## How the lattice parameter b of NbInS4 (Cmmm) depends on pressure: status of the search

My target is a lattice parameter b of 8.5844 Å for NbInS4 (Cmmm), with a tolerance of 0.0200 Å. I vary the pressure and calculate each setting with PBE in VASP. For this question I am limited to the settings 0, 2, 4, 6 and 8 GPa, and I cannot place runs between them.

I started at 0 GPa, which gives 9.0080 Å. The value so far was too high. Since pressure usually shortens the lattice parameters, I moved to 4 GPa, on the side this points to, and obtained 8.6943 Å.

Fitting a line to the last two runs puts the target at about 5.4 GPa, so I went to 6 GPa as the nearest setting. It gives 8.5972 Å. This result lies within the tolerance, and I ended the search at this point.

Below is the full list of my runs up to this point, given in the order I ran them.

\begin{tabular}{lr}
\hline
pressure (GPa) & b (Å) \\
\hline
0 & 9.0080 \\
4 & 8.6943 \\
6 & 8.5972 \\
\hline
\end{tabular}